The biaxial strain in the (0001) plane is sought at which the density of ScInN2 (R-3m) reaches 6.257 g/cm³, within 0.010 g/cm³. This is answered by calculations with PBE in VASP 6.6.1. Runs are possible only at -1, 0, +1 and +2 %.

At +2 %, a first value of 6.165 g/cm³ is obtained. +1 % is chosen next. The reason is that the current value is too low and stretching a crystal usually lowers its density. The run at +1 % gives 6.257 g/cm³. The tolerance is met, so no further runs are needed.